Finding a crystal with a wanted density among crystals of three elements

The question here is which of 15 crystals of three elements has a density of 8.149 g/cm³, within 0.300 g/cm³. The density is calculated one candidate at a time with SevenNet-l3i5 in SevenNet 0.13.0. For every candidate, the mean atomic mass is already available, as shown below.

| candidate | structure | mean atomic mass (u) |
|---|---|---|
| Mg3CdO4 | P3m1 | 31 |
| TiGeO4 | P321 | 31 |
| LaAgSb2 | P4/nmm | 123 |
| Pb2TeSe | Pmmm | 155 |
| Hf2NbN3 | Immm | 82 |
| Zr10Al3Sb3 | P-62m | 85 |
| TiPdSi | F222 | 61 |
| RuAsS | P2_1/c | 69 |
| La2BiO2 | I4/mmm | 104 |
| Hf2ZnO5 | Cmcm | 63 |
| HgPt6Sn | R-3m | 186 |
| B6PN5 | Cm | 14 |
| AlNi6Ge | P4/mmm | 56 |
| AlWSe4 | Cmmm | 88 |
| CsAg3O2 | P-3m1 | 81 |

The choice of candidates was guided by a trend seen in earlier results for crystals of three elements: those with a higher mean atomic mass mostly have a higher density.

The first calculation is for Zr10Al3Sb3 and gives 6.448 g/cm³.

The result lies below the target, so La2BiO2 is tried next, as its mean atomic mass is higher (104 u). It gives 7.208 g/cm³.

A straight line through the two latest results points to a mean atomic mass near 128 u. The remaining candidate closest to this is LaAgSb2 (123 u). The calculation yields 7.557 g/cm³.

The last two results give a straight line. The target lies at a mean atomic mass of about 155 u. Of the candidates left, Pb2TeSe is closest (155 u). It gives 7.869 g/cm³.

This matches the target of 8.149 g/cm³ within the tolerance, so the search among the crystals ends here.